# Finding a wanted effective electron mass among crystals that contain magnesium

I sought, among 9 crystals that contain magnesium, a crystal with an effective electron mass of 0.334 mₑ within 0.008 mₑ. The effective electron mass was computed with PBE in VASP, one candidate at a time.

For each candidate I already have the minimum direct gap from previous calculations, which the following table lists.

```
candidate,minimum direct gap (eV)
SrMgHfTiO6 (Pmmm),2.10
MgZn3Se4 (Pmm2),1.43
MgZnO2 (P-6m2),1.90
Mg2GeSnO6 (Cc),2.13
Mg4GeSnO8 (P3m1),2.56
Mg3ZnO4 (R-3m),3.13
RbKMg2F6 (Fm-3m),6.92
Mg6Te2SeS3 (P3m1),1.39
MgCl2 (rutile),4.51
```

To choose among the candidates, I rely on a trend seen in earlier results for crystals that contain magnesium: where the minimum direct gap is larger, the effective electron mass is mostly larger as well. The first candidate is Mg6Te2SeS3, with an effective electron mass of 0.229 mₑ. Since the value falls short of the target, the next candidate should have a larger minimum direct gap. I chose Mg3ZnO4 (3.13 eV) and obtained 0.328 mₑ. This is the crystal I was looking for, so the search ends here, after two runs.